For 11 crystals that contain nitrogen I look for a shear modulus of 132.7 GPa, allowing 4.0 GPa. The shear modulus is calculated in MACE with MACE-MPA-0, one candidate after another. The formation energy of each candidate is known from earlier calculations and is listed below.

| candidate | structure | formation energy (eV/atom) |
|---|---|---|
| Zr4HfWN6 | Pm | -1.4792 |
| Sc2AlInN4 | Pmmm | -1.1323 |
| HfTi4Al2N7 | R3m | -1.5593 |
| ZrHf2W3N6 | P3 | -0.7929 |
| Y2ScInN4 | Cm | -1.2616 |
| In6As5N | P3m1 | -0.0909 |
| ZrMoN2 | P-3m1 | -0.7445 |
| AlGa2In2N5 | Imm2 | -0.4562 |
| Ti3Cr2N5 | C2/m | -1.2535 |
| AlGa2AsN2 | P3m1 | -0.4855 |
| HfTiN2 | P3m1 | -1.7874 |

In earlier results for crystals that contain nitrogen, crystals with a higher formation energy mostly had a lower shear modulus. I rely on this when picking the next candidate.

ZrHf2W3N6 comes first and gives 50.9 GPa. Too low. I therefore pick HfTiN2, whose formation energy is lower at -1.7874 eV/atom, and obtain 144.1 GPa. From the last two results, a straight line points to a formation energy of about -1.6658 eV/atom. I take HfTi4Al2N7, whose formation energy of -1.5593 eV/atom is the closest remaining, and get 133.1 GPa. This crystal meets the target of 132.7 GPa, so the search ends here.